## Searching over the biaxial strain in the (001) plane for a chosen volume per atom of In2Ag8AuSb (Amm2)

The question is at which biaxial strain in the (001) plane the volume per atom of In2Ag8AuSb (Amm2) reaches 19.283 Å³, within 0.020 Å³. I answered it with calculations using PBE in VASP 6.6.1. As for the grid, it covers -1.6, -0.8, 0, +0.8 and +1.6 % and nothing in between, since no other settings could be run.

A first run at 0 % yields 19.515 Å³.

Here the physics helps: stretching a crystal usually gives it more volume. With the current value too high, the search moves to -1.6 %, giving 19.284 Å³.

With that, the target is met within tolerance and no further runs are needed.